We look for the pressure at which La2ScAlO6 (P4/mmm) has a lattice parameter c of 7.7130 Å. A deviation of up to 0.0060 Å is accepted. The calculations use r2SCAN in VASP. Runs can be carried out at 0, 2.5, 5 and 7.5 GPa and at no other settings.

The search starts at 0 GPa. The result is 7.7619 Å. The current value is too high. From physics, pressure usually shortens the lattice parameters. The search therefore moves to 2.5 GPa. This run gives 7.7297 Å. The last step moved toward the target but fell short. So the next setting is 7.5 GPa, further along. The result is 7.6703 Å. By a linear estimate, the target lies at about 3.9 GPa. We take the nearest available setting, 5 GPa. The result is 7.6992 Å. The settings 2.5 GPa and 5 GPa are neighbours. The target of 7.7130 Å lies between their results. Neither result is within the tolerance. The closer one comes from 5 GPa, with 7.6992 Å. A straight line between the two results reaches the target at about 3.9 GPa.

All runs from this section appear in the table below. They are given in the order in which they were made.

| pressure (GPa) | c (Å) |
|---|---|
| 0 | 7.7619 |
| 2.5 | 7.7297 |
| 7.5 | 7.6703 |
| 5 | 7.6992 |